# Selecting among single layers by effective electron mass

Among 12 single layers, one with an effective electron mass of 0.135 mₑ, within 0.020 mₑ, is wanted. Calculations with GLLB-SC in GPAW 26.7.0 treat one candidate at a time. The crystal structures had been relaxed beforehand with a different method, rev-vdW-DF2.

The table below lists the band gap of each candidate, as known from earlier calculations.

```
candidate    band gap (eV)
BAs                   1.39
MoSe2                 2.08
Si3H                  1.51
WS2                   2.53
GeSnBi4Te8            1.25
PdSeO3                2.20
MoS2                  2.37
BiIO                  3.08
Sn2BiSb3Te8           1.14
ZnSnS2                2.97
W2Te3Se               1.68
MgSnO2                3.62
```

In earlier results for single layers, the band gap and the effective electron mass mostly rise together, so a larger band gap points to a larger effective electron mass. This rule informs the choice.

1. A first calculation for BiIO gives an effective electron mass of 0.225 mₑ.
2. Since the value is too high, the next candidate should have a smaller band gap. For ZnSnS2 (2.97 eV), the result is 0.613 mₑ.
3. Contrary to the rule of thumb, ZnSnS2 takes the result further from the target. Other factors besides the band gap must play a part. We go on. The next candidate, MoS2, has a smaller band gap of 2.37 eV, since the last result was too high. It gives 0.450 mₑ.
4. The last two results define a straight line. It reaches the target at a band gap of roughly 1.21 eV, so GeSnBi4Te8, at 1.25 eV, is next. Its value is 0.121 mₑ.

With 0.121 mₑ, GeSnBi4Te8 lies within the tolerance. The search ends after four runs.